The task is to find which of 17 crystals that contain aluminium comes to a formation energy of -0.9080 eV/atom, allowing 0.1000 eV/atom. The candidates are calculated with BLYP in SIESTA 5.4.2, one at a time. For each candidate, the mean nearest-neighbour distance has been calculated before, and the values are given in the table below.

```
candidate       structure  mean nearest-neighbour distance (Å)
Al3BiO6                R3                               1.9589
HfMn4Al8           I4/mmm                               2.5825
MgZrAlIr            F-43m                               2.8305
AlB2PN2              P3m1                               1.6818
TaMn4Al8           I4/mmm                               2.5623
AlCo3                Immm                               2.4897
YAl2Ga4InN8            Cm                               1.9955
TiAl2Ag               R3m                               2.8719
Al2GaIn3Cu6O12      P-31m                               1.9482
Al4AsP3               R3m                               2.4334
HfTiAlCuO6             R3                               1.9469
TiAlCuIr            F-43m                               2.6787
ZrAlW2C4             C2/m                               2.1989
ScAl2GaN4              Pm                               1.9536
AlGa2In3Cu6O12      P-31m                               1.9504
TiAl2Cu               R3m                               2.7307
TiMn4Al8           I4/mmm                               2.5659
```

For crystals that contain aluminium, previous calculations suggest that a larger mean nearest-neighbour distance usually goes together with a higher formation energy. The search made use of this trend.

1. For the first candidate, HfTiAlCuO6, the calculated formation energy is -2.8110 eV/atom.
2. The value is too low. The next choice is therefore MgZrAlIr, which has a larger mean nearest-neighbour distance of 2.8305 Å, and its result is -0.7129 eV/atom.
3. The last two results give a straight line. The target lies at a mean nearest-neighbour distance of about 2.7483 Å. Of the candidates left, TiAl2Cu is closest (2.7307 Å). It gives -0.0910 eV/atom.
4. With TiAl2Cu, the value moved away from the target instead of closer, which shows that the mean nearest-neighbour distance does not decide everything. The search therefore continues. Since the result is above the target, a crystal with a smaller mean nearest-neighbour distance is chosen next. This is Al4AsP3, whose mean nearest-neighbour distance is 2.4334 Å, and it gives -0.8566 eV/atom.

This result is close enough to the target of -0.9080 eV/atom, so the search ends with this crystal after four runs.